The search seeks, among 14 crystals of space group P3m1, one with a density of 2.989 g/cm³ to within 0.300 g/cm³, calculating each candidate in turn with MACE-MPA-0 in MACE 0.3.16.

Each candidate's mean atomic mass, known in advance, is given below.

```
candidate	mean atomic mass (u)
Ni4Pt3SiGe3	96.9
AlIn2Sb2N	85.7
ZrCr2MoN4	43.4
Cd5HgTe6	127.4
Ba3SrTaNbS9	70.8
Si2Ge5C	53.9
CaZn2AsP	55.3
Mg2Mn4SeS5	42.3
Mg3Cd5O8	47.7
AlIn2As2P	72.9
MgHgSe2	95.7
HfTiSnN3	64.5
ZnBeSe2	58.1
InAu	155.9
```

In earlier results for crystals of space group P3m1, those with a higher mean atomic mass mostly showed a higher density. Candidates are chosen with this in mind.

For ZnBeSe2, the first candidate, the density comes out as 4.657 g/cm³. To lower the result, Mg2Mn4SeS5, with a lower mean atomic mass of 42.3 u, is calculated next: 2.993 g/cm³. The target is reached with Mg2Mn4SeS5, at 2.993 g/cm³, after two runs.